**Choosing the biaxial strain in the (0001) plane for a target Fermi velocity in HfMoN2 (P-3m1)**

Our goal here: a Fermi velocity of 3.85 ×10⁵ m/s for HfMoN2 (P-3m1), within 0.01 ×10⁵ m/s, by choosing the right biaxial strain in the (0001) plane. All runs are done with LDA in VASP. The settings we are able to run are -1, 0, +1 and +2 %, and no others.

Our starting point is 0 %, with a result of 3.93 ×10⁵ m/s.
Too high so far. To see which way the value moves, we try +2 % and get 3.75 ×10⁵ m/s.
From the last two runs, a linear estimate puts the target at roughly +0.9 %. We run at +1 %, as close as we can get, and obtain 3.85 ×10⁵ m/s.
That is close enough to 3.85 ×10⁵ m/s, and the search ends after three runs.